## Effect of strain along [11-20] under uniaxial stress on the volume per atom of Zn5Te2S3 (R3m)

This section determines the strain along [11-20] under uniaxial stress at which Zn5Te2S3 (R3m) has a volume per atom of 21.717 Å³, within 0.010 Å³, using LDA in CP2K 2026.2. Calculations can only be run at -3, -2, -1 and 0 %.

A first run at 0 % results in 22.000 Å³. It is known that stretching a crystal usually gives it more volume. As the current value is too high, the next setting is −1 %, and it gives 21.904 Å³. From a linear estimate through the last two runs, the target lies at about −2.9 %. The closest setting, −3 %, gives 21.711 Å³. With this, the search is complete after three runs.